### Which pressure gives the wanted mean nearest-neighbour distance for Zn (hcp)

The task is to find the pressure at which the mean nearest-neighbour distance of Zn (hcp) reaches 2.567 Å, within 0.003 Å. Calculations with PBEsol in VASP answer it. Settings are fixed in advance. They are 0, 4, 8 and 12 GPa, and runs are possible at these only.

At 0 GPa, the first calculation gives 2.584 Å. So far the result is too high. Since pressure usually brings the atoms closer together, the search moves to 8 GPa. That run gives 2.545 Å. A straight line through the last two runs reaches the target at about 3.5 GPa. The nearest available setting is 4 GPa. It gives 2.565 Å. This is within the tolerance. The search ends.

Below is the full list of runs. The rows follow the order of the calculations.

| pressure (GPa) | mean nearest-neighbour distance (Å) |
|---|---|
| 0 | 2.584 |
| 8 | 2.545 |
| 4 | 2.565 |